How to pick, from crystals of space group P-43m that contain selenium, a crystal with a chosen Young's modulus

We want to find, among 9 crystals of space group P-43m that contain selenium, a crystal with a Young's modulus of 71 GPa, allowing 3 GPa either way. The Young's modulus is calculated for one candidate after another with PET-OMAD-S in UPET. From earlier calculations, we already know the volume per atom of each candidate. They are listed here.

```
candidate  volume per atom (Å³)
Mg3BeSe4                 23.541
Zn3HgSe4                 23.842
K7NaSe4                  35.417
Mg4TeSe3                 27.840
Cu3AsSe4                 20.969
ZnHg3Se4                 27.027
Be4Se3S                  16.176
Zn3BeSe4                 20.895
Cs4TiSe4                 39.190
```

Among crystals of space group P-43m that contain selenium, earlier results show that the Young's modulus is mostly lower when the volume per atom is larger. This guides our choice of candidate.

We start with Cu3AsSe4. The calculation gives 51 GPa.

The result is below the target. Following the rule of thumb, we move to a smaller volume per atom and choose Be4Se3S (16.176 Å³), which gives 132 GPa.

A linear estimate from the last two results suggests a volume per atom of about 19.786 Å³. Among the crystals still left, Zn3BeSe4 is nearest, at 20.895 Å³. Its result is 86 GPa.

The search is now finished, and it has not found the crystal we were after. From the rule behind the search and the values computed so far, the volume per atom should fall between 20.895 Å³ and 20.969 Å³. Checking the remaining candidates shows that none of them is in this range. The nearest result came from Zn3BeSe4, at 86 GPa.